I wanted to find which of 11 crystals that contain germanium has a density of states near the Fermi level of 0.306 states/eV per atom, within 0.010 states/eV per atom, calculating the density of states near the Fermi level for one candidate at a time with LDA in GPAW 26.7.0. I took the structures from an earlier relaxation at the PBE+D3(BJ) level.

The candidates and their known mean atomic mass are as follows.

```
candidate,structure,mean atomic mass (u)
CoAg2GeO4,P-3m1,51.41
GeSeS,P-3m1,61.22
VRhGe2Te6,R3,106.47
Al2GePbO6,P-3m1,42.98
WGe2,I4/mmm,109.70
MgGeI2O2,Pmm2,63.79
GeSe2,CdI2 type,76.86
GePbI6,P312,130.15
Ge2TeSeS2,P3m1,69.33
GeSnTeSe3,P3m1,92.64
GeSeS,P3m1,61.22
```

Earlier results for crystals that contain germanium link the two properties: a higher mean atomic mass mostly means a higher density of states near the Fermi level. I pick the candidate accordingly.

1. My first calculation was for GeSnTeSe3. It gave 0.377 states/eV per atom.
2. To bring the value down, I picked GeSe2, with a lower mean atomic mass (76.86 u), and got 0.329 states/eV per atom.
3. A straight line through the last two results puts the target at a mean atomic mass of about 69.30 u. Of the remaining candidates, Ge2TeSeS2 comes nearest (69.33 u), and it gave 0.422 states/eV per atom.
4. Contrary to the rule of thumb, Ge2TeSeS2 lies further from the target. The mean atomic mass is evidently not all that counts, and I went on with further candidates. To bring the value down, I picked CoAg2GeO4, with a lower mean atomic mass (51.41 u), and got 0.307 states/eV per atom.

That matches the target of 0.306 states/eV per atom within the tolerance, so this is the crystal I was after.